We had 12 films with (11-20) faces and wanted one with a surface energy of 0.463 J/m², give or take 0.080 J/m². Each candidate took its own SevenNet-l3i5 calculation in SevenNet 0.13.0, one after the other. Here is the mean nearest-neighbour distance for each candidate, as known from earlier calculations.

| candidate | crystal structure | film | mean nearest-neighbour distance (Å) |
|---|---|---|---|
| ZrHfN2(11-20) | P-6m2 | 4.8 Å | 2.137 |
| CoSe(11-20) | NiAs type | 7.1 Å | 2.336 |
| Hf2SN2(11-20) | P6_3/mmc | 5.3 Å | 2.151 |
| Li2NbBiO6(11-20) | R-3 | 5.2 Å | 1.966 |
| SnPbSe2(11-20) | R-3m | 13.0 Å | 2.847 |
| Al3Ir(11-20) | R-3m | 5.8 Å | 2.498 |
| LaAgO2(11-20) | R-3m | 5.7 Å | 2.119 |
| Li4Mg2GaAu(11-20) | R3m | 6.9 Å | 2.722 |
| Li2ZnSi3(11-20) | P3m1 | 8.1 Å | 2.486 |
| Ti3NbAl2C2(11-20) | P3m1 | 6.1 Å | 2.219 |
| AlGa2As3(11-20) | P3m1 | 6.1 Å | 2.460 |
| TaNb3N4(11-20) | P-6m2 | 7.4 Å | 2.126 |

We relied on a trend from earlier results for films with (11-20) faces: a larger mean nearest-neighbour distance mostly came with a lower surface energy.

1. Our first calculation was for Hf2SN2(11-20) and gave a surface energy of 1.135 J/m².
2. Since the result was above the target, we moved to a larger mean nearest-neighbour distance and took AlGa2As3(11-20) (2.460 Å), which gave 0.620 J/m².
3. We drew a straight line through the last two points, which hit the target at a mean nearest-neighbour distance of about 2.554 Å. The closest remaining candidate was Al3Ir(11-20) (2.498 Å), and it came out at 1.229 J/m².
4. Al3Ir(11-20) broke the rule of thumb and moved away from the target, so more than mean nearest-neighbour distance was at play. The search went on. To bring the value down, the next pick had a larger mean nearest-neighbour distance. It was Li4Mg2GaAu(11-20), whose mean nearest-neighbour distance was 2.722 Å, and the result was 0.508 J/m².

That matched the target of 0.463 J/m², and the search ended after four runs.